## Finding the biaxial strain in the (0001) plane that gives KAlSiO4 (P6_3) a chosen band gap

Calculations with PBE in Quantum ESPRESSO seek the biaxial strain in the (0001) plane at which the band gap of KAlSiO4 (P6_3) equals 4.74 eV, within 0.02 eV. The crystal structures had been relaxed with PBEsol before these calculations. The possible settings are -2, -1, 0, +1 and +2 %. Values between them were not calculated.

The first run is made at 0 %. The result is 4.66 eV. This falls short of the target. A second run is needed to find the direction. At −2 %, the value is 4.81 eV. The last two runs define a straight line. It meets the target at about −1.1 %. The next run is at −1 %, the nearest setting. The result is 4.74 eV. This is within the tolerance, and the search ended.